### Search of crystals of space group Pmn2_1 for a crystal of given volume per atom

Question: which of 16 crystals of space group Pmn2_1 reaches a volume per atom of 10.548 Å³, within 0.600 Å³? I compute candidates one by one using PBEsol in GPAW. The mean atomic mass is already known for each candidate, as listed below.

| candidate | mean atomic mass (u) |
|---|---|
| GaPt2Sb | 145.4 |
| CuAuGe2 | 101.4 |
| LaNbO4 | 49.3 |
| Ni2SiGe | 54.5 |
| YNbO4 | 41.0 |
| SiSn2C | 69.4 |
| Cd2SeS | 84.0 |
| ScNbO4 | 33.6 |
| ScVB2 | 29.4 |
| GaInTeS | 86.1 |
| SiSnPbC | 91.5 |
| Sr2Ca2SiGe | 59.4 |
| CdSO4 | 34.7 |
| LiGaSeS | 46.9 |
| Si2Ge3Sn | 65.5 |
| PtRuSiGe | 99.2 |

Among crystals of space group Pmn2_1, a higher mean atomic mass has mostly gone with a larger volume per atom in earlier results. This guides which candidate I try next.

The search begins with Sr2Ca2SiGe, with a volume per atom of 29.578 Å³. The result is above the target. Next is ScVB2, whose mean atomic mass is lower at 29.4 u. It gives 10.719 Å³. That puts it within the tolerance of the target, so this is the crystal sought, found after two runs.